Screening crystals of three elements by maximum zone-centre phonon frequency without LO shift

This section searches 15 crystals of three elements for a maximum zone-centre phonon frequency without LO shift of 3067.03 cm⁻¹ within 40.00 cm⁻¹. Each candidate is calculated in turn with PET-OMAD-S+D3(BJ) in UPET.

The following table shows the mean nearest-neighbour distance of each candidate, taken from earlier calculations.

| candidate | mean nearest-neighbour distance (Å) |
|---|---|
| YHSe (P-6m2) | 2.40 |
| MgCd5Te6 (P3m1) | 2.77 |
| MgZnSe2 (R3m) | 2.45 |
| Ga4InSb5 (I-4m2) | 2.64 |
| CaSeO4 (I4_1/a) | 1.78 |
| SrTiO3 (cubic perovskite) | 2.09 |
| LaYO3 (P3m1) | 2.31 |
| Al5As2P3 (I-4m2) | 2.37 |
| Hf5GeN8 (Pm) | 1.99 |
| Al5As2P3 (Imm2) | 2.36 |
| AlIn4As5 (R3m) | 2.55 |
| ScGaAs2 (P3m1) | 2.48 |
| H3CF (P2_1/c) | 1.16 |
| BaTiO3 (cubic perovskite) | 2.14 |
| Si5PbC6 (P31m) | 1.90 |

For crystals of three elements, earlier results link a larger mean nearest-neighbour distance to a mostly lower maximum zone-centre phonon frequency without LO shift, and the search relies on this link.

We calculate AlIn4As5 first and obtain 357.95 cm⁻¹. To bring the result up, we take a crystal with a smaller mean nearest-neighbour distance, namely H3CF at 1.16 Å. Its result is 3064.91 cm⁻¹. This crystal meets the target of 3067.03 cm⁻¹, and the search stops.